In this search, the setting that changes is the share of Se replaced by S, and the goal is an effective hole mass of 0.33 mₑ for B2SeC (single layer), within 0.01 mₑ. All runs use LDA in Quantum ESPRESSO. These calculations start from structures that had already been relaxed, using PBEsol rather than the method applied here. Only the following settings can be computed: 0, 33.3, 66.7 and 100 %.

A first calculation at 0 % yields 0.25 mₑ. The first run already used a setting at one end of the available range, and its result came out too low. That leaves only settings on one side to try, so the next run uses 33.3 %. It gives 0.33 mₑ. That result lies within the tolerance, and the search ends here, after two runs.